### The thickness of a film with (11-20) faces at which AlBN2 (P3m1) reaches a given band gap

Using PBE0@PBE in GPAW, we look for the thickness of a film with (11-20) faces that gives AlBN2 (P3m1) a band gap of 3.934 eV, within 0.040 eV. Before these calculations were made, the structures were relaxed with PBE, a different method. We are restricted to the settings 4.3, 5.7, 7.2 and 8.6 Å, since these are the only ones for which calculations can be run.

A first calculation at 7.2 Å yields 4.370 eV.

Since the value is too high and a single run gives no direction, a further run follows at 8.6 Å. It gives 4.625 eV.

The result moved away from the target, so the next run lies on the opposite side, at 5.7 Å. It gives 4.257 eV.

The direction was right but the distance too small. The next run, at 4.3 Å, gives 3.921 eV.

That is within the tolerance, and the search stops here.